# Finding the pressure at which TaNbW2 (F-43m) reaches a target lattice parameter a

Target: a lattice parameter a of 6.312 Å for TaNbW2 (F-43m), with a tolerance of 0.005 Å. We vary the pressure and calculate each case with PET-OMAD-S in UPET. Only 0, 3, 6 and 12 GPa are possible settings for a run here.

Run one, at 0 GPa: 6.416 Å. So far the result is too high. The physics helps here: pressure usually shortens the lattice parameters. Following that, we run 3 GPa and obtain 6.388 Å. A linear estimate through the last two runs points to about 11.1 GPa. We run the nearest setting, 12 GPa, and obtain 6.313 Å. That is within the tolerance, so the search stops here.

The following table puts the runs described above side by side, in the sequence they were made.

| pressure (GPa) | a (Å) |
|---|---|
| 0 | 6.416 |
| 3 | 6.388 |
| 12 | 6.313 |